# Finding the strain along [100] under uniaxial stress that gives V2MoO8 (Cmm2) a chosen minimum direct gap

At what strain along [100] under uniaxial stress does the minimum direct gap of V2MoO8 (Cmm2) reach 2.589 eV, within 0.008 eV? We answer this with calculations using G0W0@r2SCAN in VASP 6.6.1. The structures were not relaxed with the same method: that step was done earlier with r2SCAN. Only the following settings are available for runs: -1.5, -0.75, 0, +0.75 and +1.5 %.

At 0 %, the starting point, the result is 2.500 eV.

This is too low, and one run cannot tell us which way to go. A second run at -1.5 % gives 2.585 eV.

That is within the tolerance, and the search is complete.